To find the share of Pb replaced by Sn at which CsPbBr3 (cubic perovskite) had a mean nearest-neighbour distance of 3.1522 Å, within 0.0030 Å, a series of PBEsol calculations was run in GPAW. Runs could be performed only at 0, 25, 50, 75 and 100 %.

The first value obtained, at 0 %, was 3.1774 Å. At the outermost setting the value was too high. This left the settings on one side only, and of these 50 % was taken next. It gave 3.1332 Å. Drawing a straight line through the last two results placed the target near 29 %. The closest setting available was 25 %, and it gave 3.1523 Å. Since this fell within the tolerance, the search stopped after three runs.

The runs were recorded as follows, listed in the order of execution.

| share replaced (%) | mean nearest-neighbour distance (Å) |
|---|---|
| 0 | 3.1774 |
| 50 | 3.1332 |
| 25 | 3.1523 |